### A search among crystals that contain vanadium for a given degree of spin polarisation near the Fermi level

To find a crystal among 14 crystals that contain vanadium whose degree of spin polarisation near the Fermi level equals 86.48 % within 4.00 %, we calculated the degree of spin polarisation near the Fermi level candidate by candidate using LDA in FLEUR. The crystal structures used in these calculations had been relaxed beforehand with PBEsol.

The known values of the mean atomic mass for the candidates are collected in the following table.

```json
[
  {"candidate": "VCl2", "structure": "fluorite", "mean atomic mass (u)": 41},
  {"candidate": "VAlN2", "structure": "P-4m2", "mean atomic mass (u)": 26},
  {"candidate": "VCo3", "structure": "I4/mmm", "mean atomic mass (u)": 57},
  {"candidate": "LuVCd", "structure": "I4mm", "mean atomic mass (u)": 113},
  {"candidate": "VPtTe4", "structure": "P2/m", "mean atomic mass (u)": 126},
  {"candidate": "VCdFe2", "structure": "Heusler", "mean atomic mass (u)": 69},
  {"candidate": "V2FeRu", "structure": "P4/mmm", "mean atomic mass (u)": 65},
  {"candidate": "VFe", "structure": "CsCl type", "mean atomic mass (u)": 53},
  {"candidate": "HfVO4", "structure": "R-3m", "mean atomic mass (u)": 49},
  {"candidate": "Li4VH4", "structure": "I4/m", "mean atomic mass (u)": 9},
  {"candidate": "TiVFe2", "structure": "P4/mmm", "mean atomic mass (u)": 53},
  {"candidate": "VFeRu2", "structure": "Heusler", "mean atomic mass (u)": 77},
  {"candidate": "VGaPt2", "structure": "Heusler", "mean atomic mass (u)": 128},
  {"candidate": "CeVO3", "structure": "cubic perovskite", "mean atomic mass (u)": 48}
]
```

For crystals that contain vanadium, a higher mean atomic mass has mostly been found alongside a lower degree of spin polarisation near the Fermi level in earlier results, which informed the order in which candidates were examined.

1. The search started with TiVFe2, whose degree of spin polarisation near the Fermi level comes out as 43.03 %.
2. This is below the target, so we turned to a crystal with a lower mean atomic mass, namely VAlN2 (26 u), which gives 38.46 %.
3. Against the rule of thumb, VAlN2 yields a value further from the target, so the mean atomic mass alone cannot account for the trend. We continued with the candidates still left. As the value lies below the target, the search continued with Li4VH4, which has a lower mean atomic mass of 9 u and gives 86.69 %.

This crystal is therefore the one sought, and the search ended after three runs.